At what share of Al replaced by Ga does the formation energy of BaCaAl8 (Cmmm) reach -0.23 eV/atom, within 0.01 eV/atom? Calculations with MACE-MPA-0 in MACE 0.3.16 answer the question. The calculations could be run only at 0, 12.5, 50, 75 and 100 %.

At 100 %, the first calculation yields -0.41 eV/atom. Starting at one end of the range gave a value below the target. The search can now only go in one direction. It continues with 50 %. The result there is -0.36 eV/atom. The change went the right way without arriving. So the next run moves on to 12.5 %. It returns -0.23 eV/atom. The value falls within the tolerance. With three runs, the search is complete.

All of the calculations described so far appear below. They are listed in the order they were run.

| share replaced (%) | formation energy (eV/atom) |
|---|---|
| 100 | -0.41 |
| 50 | -0.36 |
| 12.5 | -0.23 |